Target: uniaxial stress of HfTaNb2N4 (C2/m) at 3.1 GPa ± 0.6 GPa. Variable: strain along [100] under uniaxial stress. Method PBE, program VASP. Runs are available only at -2, -1, +1 and +2 %.

Initial setting +2 %, result 5.6 GPa. +1 % was chosen next because more stretching needs more tensile stress and the value so far is too high. It gives 2.8 GPa.

+1 % gives 2.8 GPa, which meets the target of 3.1 GPa. Two runs in total. Exactly 3.1 GPa would lie near +1.11 %, interpolating between the runs.